Which crystal has an elastic constant C33 of 407.56 GPa, within 10.00 GPa? There are 14 crystals of space group P6_3/mmc to choose from. We calculate the elastic constant C33 for one at a time, with PET-MAD-S 1.6 in UPET 0.3.1. We already know the mean nearest-neighbour distance of every candidate from earlier calculations. The values are as follows.

```
candidate  mean nearest-neighbour distance (Å)
TiNb2AlC2                               2.2798
V2GaP                                   2.3693
BaZrTe3                                 3.0985
K2HgAs                                  3.2465
Hf4AlN3                                 2.3314
Zr3C2                                   2.2791
CuScO2                                  1.8958
HfV4C3                                  2.1451
Ga2Mo                                   2.4985
InPd2                                   2.6849
K2InAs                                  3.2528
ZrHfN2                                  2.2583
NaAgAs                                  2.8032
HfNb2C                                  2.4299
```

What do earlier results tell us? For crystals of space group P6_3/mmc, the elastic constant C33 is mostly lower when the mean nearest-neighbour distance is larger. We pick candidates with this in mind. We start with InPd2. The result is 234.97 GPa. The value falls short of the target. Next is ZrHfN2, with a smaller mean nearest-neighbour distance, namely 2.2583 Å. The calculation gives 411.59 GPa. The search ends here, since this crystal is the one we looked for.